## Finding the biaxial strain in the (0001) plane at which TiSiC2 (P3m1) reaches a chosen maximum zone-centre phonon frequency without LO shift

For TiSiC2 (P3m1), we look for the biaxial strain in the (0001) plane at which the maximum zone-centre phonon frequency without LO shift comes to 813.1 cm⁻¹, allowing a deviation of 1.0 cm⁻¹. Each run uses PBEsol in VASP. Calculations are available only at the following settings: -1, 0, +1 and +2 %.

We begin at 0 % and obtain 803.5 cm⁻¹. Because the result is too low and one run gives no direction, we add a run at +2 %, which yields 786.3 cm⁻¹.

From a linear estimate based on the last two results, the target lies near -1.1 %. At -1 %, the closest setting, the result is 813.6 cm⁻¹. Here the result meets the target within the tolerance, and the search is complete after three runs.